Determination of the share of O replaced by N at which MgZn3O4 (Pm) attains a target lattice parameter a

The aim is to find the share of O replaced by N at which the lattice parameter a of MgZn3O4 (Pm) equals 5.226 Å to within 0.004 Å. Calculations were performed with MACE-MPA-0+D3(BJ) in MACE. Within this data set, the setting takes the values 0, 6.25, 12.5 and 25 % only.

Starting at 0 %, the calculation gives 5.249 Å.

A value that is too high at the very end of the range leaves only the settings on one side to be tried, and the search accordingly moved to 6.25 %, where the result was 5.226 Å.

This is within the tolerance, and the search ends after two runs.